### Biaxial strain in the (001) plane as a means of setting the band gap of Ti2BrN2Cl (Pmm2)

At which biaxial strain in the (001) plane does the band gap of Ti2BrN2Cl (Pmm2) come to 0.65 eV, to within 0.01 eV? Calculations with PBE+D2 in Quantum ESPRESSO are used to answer this. The calculations start from structures that had already been relaxed at the PBE+D3(BJ) level. Calculations are available only at the following settings: -1.5, -0.75, 0, +0.75 and +1.5 %.

At 0 %, the initial calculation yields 0.62 eV.

As the result falls short of the target and the direction of change is not yet known, a further run follows at −1.5 %, giving 0.70 eV.

A linear estimate based on the last two results places the target near −0.56 %. The closest setting that can be used is −0.75 %, and it yields 0.66 eV.

With this result inside the tolerance, the search is complete after three runs.